### Biaxial strain in its plane needed to reach a target band gap for AlPN2 (single layer)

Sought here is the biaxial strain in its plane that gives AlPN2 (single layer) a band gap of 1.308 eV within 0.020 eV. The values come from PBE in ABINIT. Runs are possible only at -0.8, 0, +0.8 and +1.6 %.

Starting at 0 % yields 1.595 eV.

With the value above target and no direction yet known, a run at +1.6 % follows and yields 1.311 eV. This falls within the tolerance, so the search for 1.308 eV ends with two runs.